Matching a set minimum direct gap within crystals that contain arsenic

To find which of 16 crystals that contain arsenic reaches a minimum direct gap of 2.33 eV within 0.08 eV, the minimum direct gap is calculated for one candidate after another with PBEsol in GPAW 26.7.0. Structure relaxation was done separately, with r2SCAN, before these calculations.

The mean atomic mass of each candidate is already known and is listed below.

| candidate | structure | mean atomic mass (u) |
|---|---|---|
| Ga4As3P | Amm2 | 66.8 |
| TaNb2AsO10 | Pm | 43.0 |
| Na3AsS4 | I-42m | 34.0 |
| Be2GeSnAs4 | I-4 | 63.6 |
| AlGaIn2As4 | P-42m | 78.3 |
| AlInAs2 | P3m1 | 72.9 |
| Ag3AsS4 | I-42m | 65.8 |
| Al3SbAsP | P3m1 | 51.4 |
| Ga6Sb2AsP3 | C2 | 69.1 |
| Sc3Al3Ga2As8 | Cmm2 | 59.7 |
| Al2GaAsP2 | Imm2 | 43.4 |
| Ga2AsP | P3m1 | 61.3 |
| B3SbAs2 | Imm2 | 50.7 |
| Ga6As5P | Cm | 68.7 |
| AlIn2As3 | Imm2 | 80.2 |
| MgBe2As2 | P-3m1 | 38.4 |

For crystals that contain arsenic, previous results link a higher mean atomic mass to a smaller minimum direct gap in most cases, which informs the next choice.

The first candidate is Ga2AsP, with a calculated minimum direct gap of 0.97 eV. The value is below the target, so Na3AsS4 comes next. Its mean atomic mass, 34.0 u, is lower, and its result is 2.27 eV. This crystal meets the criterion, so no further candidates are checked.